At which biaxial strain in the (0001) plane does the strain normal to the plane of Al5GaAs3P3 (P3m1) reach -1.0 %, to within 0.1 %? Calculations with PBEsol in VASP 6.6.1 can answer that. The search is confined to -2, -1, +1 and +2 %, as these are the only settings at which runs can be made.

To begin with, a calculation at -1 % yields 0.5 %. The result so far is too high, and physics points the way: a crystal that is stretched in a plane usually gets thinner across it. Moving accordingly to +2 % gives -1.0 %. This lands close enough to the target of -1.0 %, and the search stops there.